## Finding the strain along a shortest lattice vector under uniaxial stress that gives WMoS4 (single layer) its desired electron affinity

At which strain along a shortest lattice vector under uniaxial stress does the electron affinity of WMoS4 (single layer) reach 4.31 eV, within 0.01 eV? Calculations with revPBE in GPAW are used to answer this question. Calculations are available only at the following settings: 0, +0.8, +1.6 and +3.2 %.

At 0 %, the starting point, the calculation returns 4.11 eV. The search began at the very edge of the available settings, and that first result fell short. The next step was therefore +1.6 %, and it produced 4.21 eV.

Drawing a straight line through the last two points places the target near +3.20 %. The run is made at +3.2 %, the nearest possible setting, and returns 4.30 eV. That is within the tolerance. The answer is +3.2 %, where the calculation gives 4.30 eV.